## Search for the pressure that gives Mo (bcc) the wanted density

Calculations with PBEsol (ABINIT) were used to establish which pressure brings the density of Mo (bcc) to 10.58 g/cm³, with a tolerance of 0.02 g/cm³. Only the settings 0, 3, 6, 9 and 12 GPa were accessible in the calculations.

At 0 GPa, the initial value is 10.36 g/cm³. Given that pressure raises the density, and that the value so far is too low, the next setting is 3 GPa. It gives 10.47 g/cm³. A straight line through the last two runs reaches the target at about 6.0 GPa. The nearest available setting is 6 GPa, which gives 10.58 g/cm³. Since this is within the tolerance, no further runs are needed, and the search is complete after three runs.